### Finding a match for a specified transverse speed of sound among crystals with the rock-salt structure

We searched among 14 crystals with the rock-salt structure for one with a transverse speed of sound of 1.664 km/s, within 0.100 km/s, calculating the transverse speed of sound with PBEsol in Quantum ESPRESSO 7.5 for one candidate at a time. Values of the mean nearest-neighbour distance for all candidates are available from earlier calculations and are listed below.

| candidate | mean nearest-neighbour distance (Å) |
|---|---|
| SrO | 2.5588 |
| MnTe | 2.8091 |
| ZrN | 2.2757 |
| NiH | 1.8344 |
| MgTe | 2.9534 |
| KBr | 3.2740 |
| HfC | 2.3047 |
| VN | 2.0364 |
| GeS | 2.6677 |
| MgSe | 2.7248 |
| RbH | 2.9628 |
| VC | 2.0579 |
| HfN | 2.2484 |
| CuCl | 2.4973 |

Since earlier results for crystals with the rock-salt structure show that a lower transverse speed of sound is mostly found where the mean nearest-neighbour distance is larger, the search was directed accordingly.

We began with MgTe, for which the calculation yields 2.606 km/s.

As the value lies above the target, the search continued with KBr, which has a larger mean nearest-neighbour distance of 3.2740 Å and gives 1.704 km/s.

This crystal is therefore the one sought, and the search ended after two runs.